We look for a crystal with a change in volume per atom of 2.591 %, give or take 0.200 %, among 9 bismuth-doped crystals. The change in volume per atom is computed for one candidate after another, with PET-MAD-S 1.6 in UPET 0.3.1.

The table below lists the distance to the site's neighbours for each candidate, taken from earlier calculations.

| candidate | crystal structure | defect | mean distance to neighbours (Å) |
|---|---|---|---|
| PdSe2 | Pa-3 | Bi-doped, cell of 24 atoms | 2.7103 |
| SnPbSeS | R3m | Bi-doped, cell of 28 atoms | 2.9178 |
| Si2GeN4 | Imma | Bi-doped, cell of 28 atoms | 2.1268 |
| NiSi2 | fluorite | Bi-doped, cell of 24 atoms | 2.5106 |
| Si4GeC5 | P3m1 | Bi-doped, cell of 40 atoms | 2.1453 |
| SiGe3 | R3m | Bi-doped, cell of 28 atoms | 2.6941 |
| GePbO4 | Cmmm | Bi-doped, cell of 24 atoms | 2.1355 |
| Cu2SiS3 | Cc | Bi-doped, cell of 36 atoms | 2.6458 |
| PbSnS2 | P4/mmm | Bi-doped, cell of 32 atoms | 2.8798 |

Past results for bismuth-doped crystals point the way: a larger distance to the site's neighbours has mostly come with a smaller change in volume per atom, and the choice follows from that.

1. To start, we calculate Bi-doped PdSe2 and get 1.467 %.
2. Too low a value calls for a smaller distance to the site's neighbours. The candidate Bi-doped Cu2SiS3, with 2.6458 Å, is calculated next and gives 3.630 %.
3. A straight line through the last two results puts the target at a distance to the site's neighbours of about 2.6768 Å. Of the candidates left, Bi-doped SiGe3 comes nearest (2.6941 Å), and it gives 2.922 %.

No candidate left to try has a distance to the site's neighbours between 2.6941 Å and 2.7103 Å, which is where the results so far and the search rule place the wanted crystal. The search therefore ends without finding it. For reference, the closest value was 2.922 %, for Bi-doped SiGe3.